## Finding the pressure that gives TiTaO4 (Cmmm) a chosen lattice parameter c

In this search, the setting that changes is the pressure, and the goal is a lattice parameter c of 2.970 Å for TiTaO4 (Cmmm), within 0.002 Å. All runs use PBEsol in GPAW. Only the following settings can be computed: 0, 2.5, 5, 7.5 and 10 GPa.

We begin at 5 GPa, which gives 2.963 Å. The value so far is too low. Since pressure usually shortens the lattice parameters, the next setting to try is 2.5 GPa, on the side this points to. It gives 2.975 Å. No available setting hits the target. The neighbouring settings 2.5 GPa and 5 GPa bracket 2.970 Å, yet both results miss it by more than the tolerance allows. The nearest is 2.5 GPa, which gives 2.975 Å, and a linear estimate between them places the target at roughly 3.5 GPa.